How to search crystals that contain magnesium for a target shear modulus

We have 11 crystals that contain magnesium, and we want to find one with a shear modulus of 5 GPa, within 1 GPa. The shear modulus is calculated with PET-OMat-S in UPET, one candidate at a time. The following table gives one value per candidate: its volume per atom, as found in earlier calculations.

```
candidate     structure  volume per atom (Å³)
Cs2MgTiBr6        P-3m1                  34.9
MgZn4Se5            R3m                  24.3
Mg3PbS4           Pm-3m                  20.7
GdMgCo4           F-43m                  14.5
MgZn3Te2SeS          Pm                  26.5
MgZn4Te2Se3         R3m                  26.7
LiMg10Pb          P-62m                  23.1
Mg3Hg3As2P          P-6                  21.8
Mg3Zn2CdSe6        P3m1                  26.3
Mg2TeSe             R3m                  30.6
Mg2CoNi4RhC2     I4/mmm                  11.4
```

When we choose among the candidates, a pattern from earlier results helps. In crystals that contain magnesium, those with a larger volume per atom mostly have a lower shear modulus.

We begin the search with LiMg10Pb. The result is 15 GPa. Since the value exceeds the target, the next candidate should have a larger volume per atom. The calculation for MgZn3Te2SeS, whose volume per atom is 26.5 Å³, gives 22 GPa. Here the rule of thumb fails: MgZn3Te2SeS takes us away from the target. The volume per atom is a useful guide, but not the only thing that counts. We go on to the next step. To bring the value down, a crystal with a larger volume per atom is needed. Mg2TeSe, with a volume per atom of 30.6 Å³, gives 13 GPa. A linear estimate from the last two results suggests a volume per atom of about 34.2 Å³. Among the crystals still left, Cs2MgTiBr6 is nearest, at 34.9 Å³. Its result is 5 GPa. That is within the tolerance, which means we have found the crystal we wanted.